Search over biaxial strain in the (001) plane for a target mean nearest-neighbour distance of Nb2AsP (Imm2)

The target was a mean nearest-neighbour distance of 2.589 Å for Nb2AsP (Imm2), with a tolerance of 0.002 Å, and the setting to find was the biaxial strain in the (001) plane. All runs used PBE in the unnamed plane-wave code. The set of settings open to calculation was -1, 0, +1 and +2 %, and nothing else.

The starting point was 0 %, and the run there gave 2.567 Å. With the result too low, I used the fact that stretching a crystal usually moves its atoms apart to pick the side of the next step. +1 % gave 2.577 Å. A straight line through the last two runs reached the target at about +2.2 %. The nearest available setting was +2 %, which gave 2.588 Å. Since that was close enough to 2.589 Å, no further runs were needed.